## Tuning the strain normal to the plane of NbMoCN (P3m1) by varying the biaxial strain in the (0001) plane

For NbMoCN (P3m1), the biaxial strain in the (0001) plane was varied to bring the strain normal to the plane to −1.4 %, within 0.2 %. Each run was a PET-MAD-S 1.6 calculation in UPET. Calculations could be done only for the settings -2.4, -1.2, +1.2 and +2.4 %, and no values between or beyond these were available.

At +2.4 %, the first calculation gave −1.7 %. At this point the value was too low. From physics, a crystal that is stretched in a plane usually gets thinner across it. Following this, −1.2 % was run next and gave 1.0 %.

With the target between the results at −1.2 % and +2.4 %, the next setting was +1.2 %, between those two. The run gave −0.9 %. The search ended without a suitable setting. The target of −1.4 % lay between the results for +1.2 % and +2.4 %, which are neighbouring settings, but neither result was within the tolerance. The closer one was +2.4 %, with −1.7 %, and a straight line between the two results reached the target at about +1.9 %.